This section describes a search among 9 crystals of two elements for an electronic permittivity of 4.6, with a tolerance of 0.2. Calculations are performed with PBE in VASP 6.6.1, one candidate at a time. The minimum direct gap of each candidate, known from earlier calculations, is listed below.

```
candidate  structure  minimum direct gap (eV)
SiO2              C2                     5.64
MgSe        wurtzite                     2.55
CeO2          rutile                     1.99
TiO2        P4_2/nmc                     2.52
CaCl2       fluorite                     4.88
CeO2        fluorite                     1.94
RbBr       rock salt                     4.18
CdF2            Pbcn                     2.95
AlN        rock salt                     5.40
```

In earlier results for crystals of two elements, the electronic permittivity is mostly lower when the minimum direct gap is larger. The selection of candidates is based on this. The search starts with CdF2, which gives 2.6. The last result falls short of the target. A candidate with a smaller minimum direct gap is therefore calculated: CeO2 (fluorite) (1.94 eV), which yields 8.0. From the last two results, a linear estimate points to a minimum direct gap of roughly 2.58 eV. Among those left, MgSe is closest with 2.55 eV. It returns 4.6. The search ends here, since this crystal reaches the target of 4.6 within the tolerance after three runs.